Finding the biaxial strain in the (0001) plane that gives AlInAsP (P3m1) a chosen density

The aim is to find the biaxial strain in the (0001) plane at which AlInAsP (P3m1) has a density of 4.299 g/cm³, within 0.006 g/cm³. The runs use GFN1-xTB in tblite. Calculations are available only at -1, -0.5, 0, +0.5 and +1 %.

The first run is made at 0 %. The result is 4.330 g/cm³. The last result was too high. In general, stretching a crystal usually lowers its density. This led to +1 % as the next setting, with a result of 4.271 g/cm³. A linear estimate from the last two runs puts the target near +0.53 %. The closest setting is +0.5 %, which gives 4.300 g/cm³. The value is within the tolerance of the target, so the search stopped.